We want to find the pressure at which the band gap of SiSnC3 (R3m) reaches 0.743 eV, within 0.006 eV. We answer this with calculations using LDA in CP2K. The runs are limited to 0, 4, 8 and 12 GPa.

We begin with a run at 0 GPa. It gives 0.761 eV.

The search started at one end of the range, and the result was too high. That leaves only the settings on one side. I chose 4 GPa for the next run. The result was 0.745 eV.

That is close enough to the target of 0.743 eV. The search stops here.